Finding the biaxial strain in the (001) plane that gives Na2Li3F5 (I4/mmm) a chosen in-plane stress

At what biaxial strain in the (001) plane does the in-plane stress of Na2Li3F5 (I4/mmm) come to -1.94 GPa, within 0.40 GPa? I answered this with PET-MAD-S 1.6 calculations in UPET. Only a fixed set of settings was available for the calculations, namely -3, -1.5, +1.5 and +3 %, so the answer has to be one of these.

The search began with a run at +3 %, giving 3.22 GPa. It is known that more stretching needs more tensile stress. As the result up to this point was too high, this pointed towards +1.5 %, which gave 1.82 GPa. A linear estimate based on the last two runs gives about -2.5 %. The nearest available setting is -3 %, and there the result is -4.78 GPa. The last two runs, joined by a straight line, point to about -1.1 %. At -1.5 %, the closest setting to that, the value is -2.18 GPa. The result is within the tolerance of the target, so the search finished after four runs.